Question: at which biaxial strain in the (10-10) plane does the density of MgHgSe2 (R3m) reach 5.542 g/cm³, within 0.010 g/cm³? Calculations with PBEsol in SIESTA 5.4.2 are used to answer it. Runs are available only at -2, -1, 0, +1 and +2 %.

Run 1 was made at 0 % and gave 5.641 g/cm³. At this stage the value is too high. Given that stretching a crystal usually lowers its density, +1 % is the setting to try. It returns 5.594 g/cm³. From the last two points, a linear estimate places the target at about +2.1 %. The run at +2 %, the closest setting, returns 5.547 g/cm³. Since this is within tolerance, the search ends after three runs.